### Finding the pressure that gives BaPbNCl (Pmm2) the wanted mean nearest-neighbour distance

Our question is this: which pressure brings the mean nearest-neighbour distance of BaPbNCl (Pmm2) to 2.541 Å, to within 0.003 Å? To find out, we run calculations with PBEsol in the unnamed plane-wave code. We can only run the calculations at the following settings: 0, 1.5, 3, 4.5 and 6 GPa. Values in between are not available.

The calculation at 0 GPa comes first and gives 2.592 Å. The value so far is too high. Since pressure usually brings the atoms closer together, the next run uses 1.5 GPa, and it gives 2.573 Å. If we draw a straight line through the last two results, it hits the target at about 4.0 GPa. We run the nearest available setting, 4.5 GPa, and get 2.542 Å. This falls within the tolerance, so the search is finished.